Using MACE with MACE-MPA-0, we vary the pressure for TaNiSi2 (I4/mmm) until its mean nearest-neighbour distance comes to 2.6008 Å, within 0.0020 Å. We can run the calculation at 0, 2.5, 5 and 7.5 GPa, but not at any other setting.

At 0 GPa, the first result is 2.6300 Å. Setting 5 GPa is tried next and gives 2.6015 Å. The choice follows from the last result being too high, since pressure usually brings the atoms closer together. That meets the target of 2.6008 Å within the tolerance. The search ends after two runs.